**Finding the strain along the line at right angles to a shortest lattice vector under uniaxial stress at which W2TeSe3 (single layer) reaches a target band gap**

At which strain along the line at right angles to a shortest lattice vector under uniaxial stress does the band gap of W2TeSe3 (single layer) reach 1.30 eV, within 0.01 eV? Calculations with PBE in CP2K answer this. Runs can only be done at 0, +0.75, +1.5 and +2.25 %. Nothing in between is available.

At +0.75 %, the first calculation yields 1.37 eV. The first value lies above the target. Which way to move is not yet known, so a second run follows at +2.25 %, with 1.30 eV. This lies within the tolerance, and the search ends.